Picking a crystal from the crystals of two elements by its maximum zone-centre phonon frequency without LO shift

I want to find which of 12 crystals of two elements has a maximum zone-centre phonon frequency without LO shift of 263.8 cm⁻¹, within 20.0 cm⁻¹. I calculate the maximum zone-centre phonon frequency without LO shift for one candidate at a time with PET-OMat-S+D3(BJ) in UPET 0.3.1. I collected the mean nearest-neighbour distance of the candidates from earlier calculations:

| candidate | structure | mean nearest-neighbour distance (Å) |
|---|---|---|
| ZrS3 | P2_1/m | 2.337 |
| Lu2O3 | R3m | 2.146 |
| GaSe | P-6m2 | 2.465 |
| Ga2O3 | C2/m | 1.880 |
| RuSb2 | Pnnm | 2.623 |
| ZnS | wurtzite | 2.330 |
| CaH2 | fluorite | 2.320 |
| SiS2 | I-42d | 2.140 |
| CdSe | wurtzite | 2.652 |
| HgO | Pnma | 2.065 |
| Bi2S3 | R-3m | 2.777 |
| ZnO | wurtzite | 1.989 |

Previous results for crystals of two elements link a larger mean nearest-neighbour distance with a lower maximum zone-centre phonon frequency without LO shift in most cases, and I choose the next candidate with that in mind. Candidate 1 is SiS2. Result: 542.5 cm⁻¹. Above target. Next candidate: GaSe, mean nearest-neighbour distance 2.465 Å, which is larger. It gives 299.7 cm⁻¹. Too high. I moved to CdSe, whose mean nearest-neighbour distance is larger (2.652 Å), and got 186.2 cm⁻¹. By a straight line through the last two points, the target lies at a mean nearest-neighbour distance of about 2.524 Å. Of the candidates left, RuSb2 is closest with 2.623 Å. It gives 254.3 cm⁻¹. This is within tolerance, so the search ends here after four runs.